# A target longitudinal speed of sound among crystals of space group C2/m

Among 12 crystals of space group C2/m, the aim is to find a crystal with a longitudinal speed of sound of 8.8 km/s, within 0.2 km/s. Each candidate is calculated in turn, using PBEsol in VASP 6.6.1. Each candidate's volume per atom has been calculated before, and the table below summarizes these results.

| candidate | volume per atom (Å³) |
|---|---|
| Sc5InN6 | 11.4 |
| Li6H5F | 7.9 |
| YSc2Al3N6 | 10.5 |
| ScGaIn4N6 | 11.9 |
| Ca6As2PI3 | 29.5 |
| NaLi2Rh3O6 | 9.8 |
| BiTeSe | 31.3 |
| Si2GeSnO8 | 9.3 |
| YScIn2N4 | 12.6 |
| Ga2InCu3O6 | 11.8 |
| ScGa2Cu3O6 | 11.5 |
| Sr2SiCN4 | 17.7 |

Among crystals of space group C2/m, earlier results show that those with a larger volume per atom mostly have a lower longitudinal speed of sound. This guides the choice of the next candidate.

The search starts with YScIn2N4, and the calculation gives 6.7 km/s. The result falls short of the target, so the search moves to Li6H5F, whose volume per atom of 7.9 Å³ is smaller. It gives 9.4 km/s. Following a straight line through the previous two results, the target should lie at a volume per atom near 8.9 Å³. Of the crystals not yet calculated, Si2GeSnO8 (9.3 Å³) is closest, giving 8.9 km/s. The result matches the target of 8.8 km/s within the tolerance, so the search stops with this crystal.